For Nb (bcc), runs with r2SCAN in VASP search for the share of Nb replaced by Ag that brings the density to 8.56 g/cm³, within 0.08 g/cm³. Runs are possible only at 0, 25, 50, 75 and 100 %.

The search begins at 50 %, with a result of 9.35 g/cm³. With the value above target and no direction yet known, a run at 0 % follows and yields 8.59 g/cm³. This falls within the tolerance, so the search for 8.56 g/cm³ ends with two runs.